Among 11 crystals of space group C2/m that contain oxygen, the search looks for one with a band gap of 1.846 eV, within 0.200 eV. Each candidate is calculated separately with r2SCAN in VASP 6.6.1.

Earlier calculations provide the formation energy for the candidates as follows.

| candidate | formation energy (eV/atom) |
|---|---|
| NbMoO4 | −2.3782 |
| In2Ge2O7 | −1.8655 |
| Ca4AgAuO6 | −2.1963 |
| ScAl2Ag3O6 | −2.3028 |
| AlInCu2O4 | −1.7812 |
| Y2Si2O7 | −3.5555 |
| BaSbO3 | −2.2717 |
| LuYO3 | −3.8469 |
| Mg4HfTiO8 | −3.2718 |
| Mg4Zn2CdO7 | −2.3111 |
| Hf2N2O | −2.5137 |

In crystals of space group C2/m that contain oxygen, the band gap is mostly smaller when the formation energy is higher, as earlier results show. The search uses this trend to pick candidates.

The first candidate is Mg4Zn2CdO7, with a band gap of 2.257 eV. Since the value is above the target, a crystal with a higher formation energy is chosen next. This is Ca4AgAuO6, at −2.1963 eV/atom, and it gives 0.000 eV. Since the value is below the target, a crystal with a lower formation energy is chosen next. This is ScAl2Ag3O6, at −2.3028 eV/atom, and it gives 1.984 eV. The result is close enough to the target, and the search stops at this crystal.